Task: find which of 16 crystals of space group Pmn2_1 has a mean nearest-neighbour distance of 2.4215 Å, within 0.0300 Å. The mean nearest-neighbour distance is calculated for one candidate at a time with r2SCAN+D3(BJ) in VASP 6.6.1.

The table below gives the mean atomic mass of every candidate, known in advance.

| candidate | mean atomic mass (u) |
|---|---|
| NbReTe2S2 | 99.7 |
| WMoTe4 | 131.7 |
| NbNCl | 47.5 |
| SiCN2 | 17.0 |
| Mo2Se3S | 76.8 |
| CdSe4S | 76.7 |
| Bi2IClO2 | 102.1 |
| WTe2 | 146.3 |
| SnO | 67.4 |
| ReMoTe2S2 | 100.2 |
| AlSbAs2 | 74.6 |
| Bi2Se2ICl | 123.0 |
| W2SeS3 | 90.5 |
| NbBrN | 62.3 |
| SiAs2C | 47.5 |
| ReSnTe2S2 | 104.0 |

Among crystals of space group Pmn2_1, a higher mean atomic mass has mostly gone with a larger mean nearest-neighbour distance in earlier results, and the search uses this to choose the next candidate. First candidate: WTe2. Calculated mean nearest-neighbour distance: 2.7431 Å. Too high. Moving to a lower mean atomic mass, ReSnTe2S2 (104.0 u) is calculated and yields 2.5225 Å. The last two results, joined by a straight line, point to a mean atomic mass of roughly 84.6 u. Next: W2SeS3 (90.5 u), result 2.4239 Å. This crystal meets the target, and no further candidates need to be checked.